# The share of Co replaced by Pd at which FeCo5 (Cm) reaches a desired net spin moment per atom

This search asks which share of Co replaced by Pd gives FeCo5 (Cm) a net spin moment per atom of 1.076 μB, to within 0.050 μB. Each step is a PBEsol calculation in Quantum ESPRESSO. Only the settings 0, 20, 60, 80 and 100 % are available for calculation.

The first run, at 100 %, gives 0.807 μB. The search starts at an extreme setting, and the value there is too low. That leaves only one direction to go. Setting 60 % comes next and yields 1.275 μB. Drawing a straight line through the two latest points puts the target near 77 %. At 80 %, the nearest setting we can use, the value is 1.063 μB. That is within the tolerance, so the search stops here.

Every run mentioned so far appears in the table below, listed in the order it took place.

```
share replaced (%)  net moment per atom (μB)
100                                    0.807
60                                     1.275
80                                     1.063
```